You wanted to know which of the 13 crystals of three elements has a minimum direct gap of 4.00 eV, within 0.10 eV. Since the minimum direct gap has to be calculated for one candidate at a time, I ran them one after another with SCAN+rVV10 in VASP. I should add that the structures used here had already been relaxed with HSE06.

The table below lists the mean atomic mass of each candidate, which was already known.

```
candidate,mean atomic mass (u)
Ba2MgAs2 (Cmc2_1),89.8
Si3GeC2 (Cmc2_1),30.2
Bi2SeO6 (Ccce),65.9
CaSnO3 (R-3),41.4
YVO4 (I4_1/amd),34.0
LaLuO3 (Pnma),72.4
BaTiS4 (C2/c),52.2
ZrZnN2 (P3m1),46.2
LaBiO4 (C2/c),68.6
AlBN2 (R3m),16.5
MgCN2 (R-3m),16.1
Ca2HfSe4 (I4/mmm),82.1
ZnSnO3 (R3c),46.4
```

Earlier results for crystals of three elements show that those with a higher mean atomic mass mostly have a smaller minimum direct gap, and I used this to guide the choice.

To begin with I took Bi2SeO6, which gave 2.62 eV. Being too low, the result pointed to a crystal with a lower mean atomic mass. That was CaSnO3, at 41.4 u, with a result of 4.06 eV. This is therefore the crystal the search was meant to find, reached after two runs.